For ScTaO4 (P2/c), we search for the biaxial strain in the (100) plane that brings the band gap to 4.095 eV, allowing a deviation of 0.006 eV. All runs use vdW-DF-C09 in SIESTA. The structures were not relaxed with the same method: that step was done earlier with PBEsol. Only the following settings are available for runs: -0.8, 0, +0.8 and +1.6 %.

The run at 0 % comes first and gives 4.068 eV.

This is too low, and one run cannot tell us which way to go. A second run at +1.6 % gives 3.972 eV.

The linear estimate from the last two runs is about -0.45 %. The nearest setting we can use is -0.8 %, and it yields 4.094 eV.

Since this is within the tolerance, the search is finished after three runs.